# Finding the biaxial strain in the (0001) plane that gives SiC (P3m1) a target in-plane stress

Using PBEsol in ABINIT, we seek the biaxial strain in the (0001) plane for which the in-plane stress of SiC (P3m1) comes to −9.5 GPa, allowing a tolerance of 0.9 GPa. Runs were possible at -1.5, -0.75, +0.75 and +1.5 % and at no other settings, which limits the question to these points.

Starting at +1.5 %, the calculation returns 8.4 GPa. The value so far was too high. Because more stretching needs more tensile stress, the next run used +0.75 %, which gave 4.3 GPa. Following a linear estimate of about −1.77 % from the last two runs, we take the closest available setting, −1.5 %, which gives −9.5 GPa. The result falls within the tolerance, which ends the search after three runs.